The target is a mean nearest-neighbour distance of 2.107 Å for ZnSn3O4 (single layer), with an accepted deviation of 0.002 Å. The required biaxial strain in its plane is found from a series of PBEsol calculations in VASP. Only the settings 0, +1.5, +3 and +4.5 % are available for runs.

A first calculation at 0 % yields 2.086 Å. So far the result is too low. It is known that stretching a crystal usually moves its atoms apart. The search is therefore moved to +3 %, and 2.106 Å is obtained. With this result inside the tolerance, the search is complete after two runs.